Which of 14 crystals that contain rhenium has a formation energy of -1.0508 eV/atom, within 0.0400 eV/atom? We calculate the formation energy one candidate at a time with r2SCAN+D3(BJ) in GPAW. The table lists each candidate with its known mean atomic mass.

\begin{tabular}{lr}
\hline
candidate & mean atomic mass (u) \\
\hline
Re2W2Se7S (P3m1) & 110 \\
Re2TeSeS2 (P3m1) & 107 \\
VReMo2S8 (Pmm2) & 57 \\
ReMoP2I2 (Pmc2\_1) & 100 \\
ReWTe2Se2 (P3m1) & 131 \\
ReMoS4 (Pm) & 68 \\
Ti2ReWS8 (Pmm2) & 60 \\
ReTeS (P-6m2) & 115 \\
ReWSe2S2 (P3m1) & 99 \\
ReSnSeS3 (P3m1) & 80 \\
ReWS4 (C2/m) & 83 \\
Re2W2SeS7 (Pm) & 87 \\
NbRe3Se3S5 (P3m1) & 87 \\
Ta2ReSe4S2 (P3m1) & 103 \\
\hline
\end{tabular}

Guided by earlier results for crystals that contain rhenium, in which the formation energy is mostly higher where the mean atomic mass is higher, the search proceeds accordingly.

1. We start with ReWS4, which gives -0.7275 eV/atom.
2. This is too high, so a crystal with a lower mean atomic mass follows: Ti2ReWS8, with 60 u. It gives -1.1288 eV/atom.
3. A linear estimate from the last two results places the target near a mean atomic mass of 64 u. The closest remaining candidate, ReMoS4 at 68 u, yields -0.7664 eV/atom.

The search ends without a match. The results so far and the guiding rule place the wanted crystal at a mean atomic mass between 60 u and 68 u, yet no untried candidate lies in that interval. The closest result, -1.1288 eV/atom, belongs to Ti2ReWS8.